Which of 10 crystals that contain calcium has a shear modulus of 38 GPa, to within 2 GPa? We calculate the shear modulus one candidate at a time with PBEsol in VASP 6.6.1. From earlier calculations, the candidates have the following volumes per atom.

| candidate | structure | volume per atom (Å³) |
|---|---|---|
| BaCaZr2O6 | Fm-3m | 14.27 |
| CaGe | Cmcm | 24.03 |
| SrCaPI | P4/mmm | 29.99 |
| Ba2CaWO6 | Fm-3m | 14.75 |
| CaCd2SbP | P3m1 | 24.78 |
| CaPbSe2 | R-3m | 27.13 |
| Na3CaYTe4 | P-43m | 37.42 |
| Ca2InAgSe4 | I-42m | 30.80 |
| CaSb2O6 | P-31m | 13.43 |
| CaSe | P6_3/mmc | 31.07 |

Among crystals that contain calcium, a larger volume per atom has in earlier results mostly gone with a lower shear modulus, and we use this to pick the next candidate. Our first choice is CaSb2O6, with a result of 54 GPa. This is too high, so we go to a crystal with a larger volume per atom: Ba2CaWO6, whose volume per atom is 14.75 Å³. It gives 67 GPa. This goes against the rule of thumb, since Ba2CaWO6 moved away from the target. The volume per atom is clearly not the only factor, and the search goes on. We need a lower value, so we choose CaGe with its larger volume per atom of 24.03 Å³. It gives 37 GPa. The search ends here, since this crystal is the one sought.